Using UPET 0.3.1 with PET-OMAD-S, runs at several settings were made to find the strain along [001] under uniaxial stress at which the uniaxial stress of Ni5Ge3 (C2/c) is 2.313 GPa, within 0.300 GPa. Only the settings -2, -1, +1 and +2 % were available for the runs.

I started with a run at +1 %, which gives 1.457 GPa. Physics gives a clear hint here: more stretching needs more tensile stress. With the value too low, the next setting to try was +2 %, and it produced 2.964 GPa. Neither +1 % nor +2 % meets the tolerance, although the target of 2.313 GPa lies between their results and the two settings are neighbours. The closest result is 2.964 GPa, from +2 %. Drawing a straight line between both results gives about +1.6 % for the target.